Which of these 12 crystals that contain germanium has a minimum direct gap of 3.5 eV, give or take 0.1 eV? We work through them one by one with r2SCAN runs in VASP 6.6.1.

Below is the mean nearest-neighbour distance per candidate, as found in earlier calculations.

<table>
<tr><th>candidate</th><th>structure</th><th>mean nearest-neighbour distance (Å)</th></tr>
<tr><td>KGeAsO</td><td>R3m</td><td>2.0978</td></tr>
<tr><td>Si2GeSn3N8</td><td>Pm</td><td>1.8406</td></tr>
<tr><td>Ge3SnO8</td><td>P2/m</td><td>1.9051</td></tr>
<tr><td>Hf2GeN4</td><td>P-3m1</td><td>1.9191</td></tr>
<tr><td>Si7Ge</td><td>Amm2</td><td>2.3586</td></tr>
<tr><td>Tl2CdGeTe4</td><td>I-42m</td><td>2.8871</td></tr>
<tr><td>HfSi2GeO8</td><td>P-1</td><td>1.8098</td></tr>
<tr><td>BaAlGeH</td><td>P3m1</td><td>2.1484</td></tr>
<tr><td>ZrGeO4</td><td>I4_1/a</td><td>1.8468</td></tr>
<tr><td>Cu2HgGeS4</td><td>I-42m</td><td>2.3043</td></tr>
<tr><td>Ge3Sn3N8</td><td>P-6</td><td>1.8959</td></tr>
<tr><td>Cd2Ag4GeSnS8</td><td>Pm</td><td>2.3989</td></tr>
</table>

The choice is guided by earlier results for crystals that contain germanium, where a larger mean nearest-neighbour distance mostly came with a smaller minimum direct gap.

Run 1 is Tl2CdGeTe4, and the minimum direct gap comes out as 0.8 eV. That falls short. Trying a smaller mean nearest-neighbour distance with BaAlGeH (2.1484 Å) gives 1.4 eV. Below target. Next is HfSi2GeO8, with a smaller mean nearest-neighbour distance (1.8098 Å). Result: 3.5 eV. This one fits 3.5 eV within the tolerance, so the search ends here after three runs.